**Target uniaxial stress of AlGaIn2SbAs3 (Pmm2) and the corresponding strain along [010] under uniaxial stress**

For AlGaIn2SbAs3 (Pmm2), the strain along [010] under uniaxial stress that brings the uniaxial stress to 0.966 GPa within 0.100 GPa was sought through calculations with PW91 in VASP 6.6.1. Only the values -2, -1, +1 and +2 % can be sampled in the calculations.

A first run was made at -2 % and gave -1.558 GPa. The result up to this point was too low. This, together with the fact that more stretching needs more tensile stress, led to -1 % being calculated next, and -0.750 GPa was obtained.

According to a straight line through the two latest results, the target lies at about +1.1 %. At +1 %, the nearest possible setting, 0.639 GPa was obtained. Continuing in the same direction, a run was made at +2 %, which yielded 1.353 GPa. No setting was found to meet the target. Results for +1 % and +2 %, which are adjacent among the available settings, enclose 0.966 GPa, yet both lie outside the tolerance. Linear interpolation places the target near +1.5 %. The closest result, 0.639 GPa, was obtained for +1 %.